Share of Sn replaced by Fe needed for a given density of states near the Fermi level in Sn (diamond)

For Sn (diamond), the aim is to locate the share of Sn replaced by Fe at which the density of states near the Fermi level equals 0.147 states/eV per atom within 0.010 states/eV per atom. The runs below were done with HSE06 in the unnamed code. For this question the available runs cover 0, 3.12, 6.25 and 12.5 % only.

The search begins at 6.25 %, where the result is 0.192 states/eV per atom. The value lies above the target. With only one point it is unclear in which direction to move, so the next run is at 12.5 %. It gives 0.293 states/eV per atom. A straight line through the last two runs reaches the target at about 3.5 %. The nearest available setting is 3.12 %, which gives 0.142 states/eV per atom. This meets the target of 0.147 states/eV per atom within the tolerance, and the search is complete.